We search for the biaxial strain in the (0001) plane that brings the in-plane stress of ZnAl2SnO6 (P-3m1) to -5.3 GPa within 0.7 GPa, using PBE+D3(BJ) in VASP. Runs are available at -2, -1, +1 and +2 % and at no other setting.

Our first run uses -1 % and returns -3.3 GPa.

The value so far is too high. Since more stretching needs more tensile stress, the search moves to -2 %, which gives -6.8 GPa. Between -2 % and -1 %, two adjacent settings, the result passes through -5.3 GPa. Neither setting comes within the tolerance, and the search ends here. -2 % lies closest with -6.8 GPa. A straight line through both results meets the target at about -1.6 %.